Screening crystals that contain gallium for a given elastic constant C44

Which of 9 crystals that contain gallium has an elastic constant C44 of 21.2 GPa, within 1.0 GPa? I calculate the elastic constant C44 one candidate at a time with SevenNet-0 in SevenNet.

The table below lists the formation energy of every candidate, taken from earlier calculations.

```
candidate          formation energy (eV/atom)
LiGaSe2 (R3m)                           -0.83
GdGaO3 (R3c)                            -2.67
Ga2CuAgSe4 (I-4)                        -0.47
Ga2In3As3N2 (R3m)                        0.06
Ga2SbAs (P-4m2)                         -0.22
Mg3GaN (Pm-3m)                          -0.39
GaCuS2 (P3m1)                           -0.51
Zn3AlGaO6 (R3m)                         -1.84
AlGaIn2S6 (P-6m2)                       -0.62
```

Earlier results for crystals that contain gallium show that those with a higher formation energy mostly have a lower elastic constant C44. I use this to guide the choice.

Starting with Ga2CuAgSe4, I obtain 22.6 GPa.

Above the target, so the next candidate should have a higher formation energy. Ga2SbAs, at -0.22 eV/atom, gives 21.1 GPa.

This crystal fits the requirement. Search complete.